### Finding the biaxial strain in the (100) plane that gives SiO2 (rutile) a target minimum direct gap

Which biaxial strain in the (100) plane gives SiO2 (rutile) a minimum direct gap of 5.661 eV, to within 0.040 eV? Runs with LDA in GPAW settle the question. You can run the calculation only at -1.6, -0.8, 0, +0.8 and +1.6 %.

Run one uses 0 % and returns 5.580 eV. Too low, and with only one point you cannot tell the direction. The next run, at −0.8 %, gives 5.762 eV. No setting reaches the target of 5.661 eV. The neighbouring settings −0.8 % and 0 % give results on either side of it, but neither lies within the tolerance. The closer one is 0 %, with 5.580 eV. A straight line between the two results crosses the target at about −0.36 %.